We search for the biaxial strain in the (10-10) plane at which the density of AlNiCu (P3m1) reaches 6.76 g/cm³ within 0.01 g/cm³, using PBEsol calculations in VASP. The available settings are limited to 0, +1.2, +2.4 and +3.6 %.

We start at 0 % and obtain 6.85 g/cm³.

The current value is too high. Since stretching a crystal usually lowers its density, the next run uses +1.2 % and gives 6.76 g/cm³.

The result meets the target of 6.76 g/cm³ within the tolerance, so the search stops after two runs.